This section determines the biaxial strain in the (0001) plane required for MgZnO2 (R-3m) to reach a band gap of 2.34 eV within 0.01 eV. All runs were performed in VASP 6.6.1 at the revTPSS level. The geometries were taken from an earlier relaxation with PBE. Runs can be carried out at -1.5, -0.75, 0, +0.75 and +1.5 % and at no other settings.

An initial calculation at 0 % resulted in 2.39 eV.

Being above the target, this value calls for a second run to show which way to go. At +0.75 %, 2.34 eV was obtained.

The required value of 2.34 eV is reproduced within the tolerance. No further settings were tried.